The goal is a minimum direct gap of 2.9 eV, within 0.2 eV, among 9 crystals of three elements. We calculate candidates one by one with GLLB-SC in GPAW. A relaxation with PBEsol provides the crystal structures for these calculations. The known mean atomic mass of every candidate appears in the following table.

| candidate | structure | mean atomic mass (u) |
|---|---|---|
| ZrHf3O8 | P-4m2 | 62.9 |
| Na3BiO4 | Cmmm | 42.7 |
| HfPtGe | half-Heusler | 148.7 |
| Cd2HgS3 | P3m1 | 86.9 |
| Si3Ge3N8 | C2 | 29.6 |
| BaTiO3 | cubic perovskite | 46.6 |
| PbTiO3 | cubic perovskite | 60.6 |
| Tl2SnSe3 | P-1 | 127.4 |
| ZrHfO4 | I4_1/a | 55.6 |

Earlier results for crystals of three elements show that those with a higher mean atomic mass mostly have a smaller minimum direct gap. We use this to guide the choice.

We start with HfPtGe, which gives 1.7 eV. Since the value is too low, we try Tl2SnSe3, which has a lower mean atomic mass (127.4 u). It gives 1.5 eV. The result for Tl2SnSe3 moves away from the target, against the rule of thumb, so the mean atomic mass does not decide everything. We need a higher result, so we take Cd2HgS3, with a lower mean atomic mass of 86.9 u. The calculation gives 1.3 eV. Cd2HgS3 moves the result away from the target, which shows the limits of the mean atomic mass as a guide. We need a higher result, so we take PbTiO3, with a lower mean atomic mass of 60.6 u. The calculation gives 3.1 eV. This is the crystal we look for, and no further candidates are needed.